One candidate at a time, the band gap is calculated with HSE06 in VASP until one of 11 crystals that contain arsenic gives 1.8 eV within 0.2 eV. Geometries come from an earlier relaxation with PBEsol. The table gives the known mean atomic mass of each candidate.

\begin{tabular}{lr}
\hline
candidate & mean atomic mass (u) \\
\hline
In2AsN (P-4m2) & 80 \\
NbZn2AsO7 (C2/m) & 37 \\
Al3In3SbAs3P2 (P31m) & 69 \\
AsP (R3m) & 53 \\
Mg3AsP (Cmme) & 36 \\
Al4Sb2AsP (Pm) & 57 \\
CaMg2As2 (P-3m1) & 48 \\
YAsO4 (I4\_1/a) & 38 \\
Al3Ga3SbAs5 (P3m1) & 66 \\
SrZnCdAs2 (P3m1) & 83 \\
Al5GaAs6 (Pmm2) & 55 \\
\hline
\end{tabular}

For crystals that contain arsenic, mean atomic mass and band gap have mostly moved in opposite directions in earlier results: a higher mean atomic mass, a smaller band gap. Candidates are picked accordingly.

First candidate: YAsO4, with a band gap of 5.8 eV. Since the value is above the target, Al3In3SbAs3P2 follows, with its higher mean atomic mass of 69 u. It gives 1.6 eV. Al3In3SbAs3P2 meets the target with 1.6 eV, after two runs.